For Ge3Sb2Te3Se3 (Cm), the mean nearest-neighbour distance is to reach 2.577 Å, within 0.007 Å. The share of Se replaced by S needed for this is found with r2SCAN calculations in VASP 6.6.1. The available runs are limited to 0, 33.3, 66.7 and 100 %.

The first setting is 66.7 %. It gives 2.592 Å.

This lies above the target. To find the direction, a second run is made at 100 %. The result is 2.557 Å. The search ends without a match. 66.7 % and 100 % are adjacent settings, and their results bracket 2.577 Å. Neither is close enough. 66.7 % comes closest, at 2.592 Å. Between the two, a straight line crosses 2.577 Å at about 81 %.